### Finding the pressure at which CsKICl (P4/mmm) reaches a target density

Target: a density of 3.114 g/cm³ for CsKICl (P4/mmm), within 0.020 g/cm³. Setting to vary: pressure. Each value is calculated with PET-MAD-S 1.6+D3(BJ) in UPET. The setting is limited to a fixed set. It can take 0, 0.5, 1 and 2 GPa, and nothing in between.

The first run is at 0.5 GPa. It gives 3.178 g/cm³.

The value so far is too high. Since pressure raises the density, the next setting is 0 GPa. It gives 3.071 g/cm³. Result: no setting works. 0 GPa and 0.5 GPa sit next to each other and bracket 3.114 g/cm³. Neither is close enough. The nearest is 0 GPa at 3.071 g/cm³. Interpolating linearly between them gives about 0.20 GPa.